### Locating the pressure at which SrTi2SnS6 (P4/mmm) attains a prescribed lattice parameter a

We ask what pressure brings the lattice parameter a of SrTi2SnS6 (P4/mmm) to 4.73 Å, allowing a deviation of 0.01 Å. The answer is sought through calculations with MACE-MPA-0 in MACE. Runs are possible at no settings other than 0, 2, 4 and 6 GPa, so the question can be answered only to within the spacing of this set.

The search opens with a run at 4 GPa, which gives 4.68 Å.

It is known that pressure usually shortens the lattice parameters. With the current value too low, this fixes the side on which the search must continue, and the run with 0 GPa returned 4.76 Å.

A linear estimate from the last two results places the target at about 1.5 GPa, so the next run is made at 2 GPa, the closest setting available, and gives 4.72 Å.

That is close enough to 4.73 Å, so no further run is needed.